Target for this series: a lattice parameter a of 4.3692 Å for Ti3Cu5IrW (Amm2), within 0.0050 Å, by adjusting the pressure. Calculations are done with PET-MAD-S 1.6 in UPET 0.3.1. Calculations could be carried out only at the following settings: 0, 2, 4, 6 and 8 GPa.

The series began at 0 GPa, with a result of 4.3941 Å. It is known that pressure usually shortens the lattice parameters. As the present value is too high, the search moved to 4 GPa, which gave 4.3473 Å. The last two results, joined by a straight line, indicate roughly 2.1 GPa. At 2 GPa, the closest setting, the result was 4.3707 Å. This result falls within the accepted tolerance around the target of 4.3692 Å. No further setting was tested.